Locating a wanted band gap among crystals of space group I-4

Among 9 crystals of space group I-4, which one has a band gap of 3.50 eV to within 0.10 eV? I find out by calculating candidates one by one with LAK, in VASP 6.6.1.

For each candidate, the table gives its mean nearest-neighbour distance from earlier calculations.

```
candidate  mean nearest-neighbour distance (Å)
AlGaCdSe4                                2.459
Sr2WTeO8                                 1.949
Ca2WTeO8                                 1.928
Ba2WTeO8                                 1.974
BaSrW2O8                                 1.948
Cd2SnPbP4                                2.583
Al2CdSe4                                 2.453
SiGeO4                                   1.644
Ga2CdSe4                                 2.486
```

I choose candidates with the help of earlier results for crystals of space group I-4: in these, the mean nearest-neighbour distance and the band gap mostly move in opposite directions, so a larger mean nearest-neighbour distance points to a smaller band gap.

Beginning with Ga2CdSe4, I get 2.11 eV.

That is too low, so I turn to a crystal with a smaller mean nearest-neighbour distance: Ba2WTeO8, whose mean nearest-neighbour distance is 1.974 Å. It gives 3.94 eV.

The value exceeds the target. Next comes Al2CdSe4, with a larger mean nearest-neighbour distance of 2.453 Å, and it gives 2.83 eV.

After three runs, I have not found a suitable crystal. The results and the search rule place the mean nearest-neighbour distance of the wanted crystal between 1.974 Å and 2.453 Å, and no candidate left untried lies in that interval. The nearest value I obtained was 3.94 eV, for Ba2WTeO8.